## Finding a given formation energy among crystals of space group I4mm

Which of 13 crystals of space group I4mm comes to a formation energy of -2.0192 eV/atom, give or take 0.1000 eV/atom? To find out, MACE-MPA-0 calculations in MACE 0.3.16 are run for one candidate at a time.

The following table gives, for each candidate, the mean nearest-neighbour distance obtained in earlier calculations.

```
candidate,mean nearest-neighbour distance (Å)
ZrRuPb2O6,2.150
SrPCl,2.555
InCu2Au2Bi,2.744
SrMgTi2O6,1.948
LaInRh2Sn,2.759
Sr3HfTiO7,2.149
Zr2Nb3C2N3,2.204
BaIrPbO4,2.202
HfTiNbN3,2.157
CoIrRuSi6,2.382
SrSn2PbO6,2.180
GdInCuO4,2.113
LaInRh2Bi,2.823
```

For crystals of space group I4mm, earlier calculations indicate that where the mean nearest-neighbour distance is larger, the formation energy is mostly higher as well. This trend steers the search.

1. Starting with HfTiNbN3, the calculation gives -1.5164 eV/atom.
2. To bring the result down, a crystal with a smaller mean nearest-neighbour distance is needed, and SrMgTi2O6, with a mean nearest-neighbour distance of 1.948 Å, gives -3.0905 eV/atom.
3. By a linear estimate from the last two results, the target corresponds to a mean nearest-neighbour distance near 2.090 Å. The closest remaining candidate is GdInCuO4 (2.113 Å), which yields -1.9775 eV/atom.

The result lies within the allowed deviation from the target, and this crystal ends the search.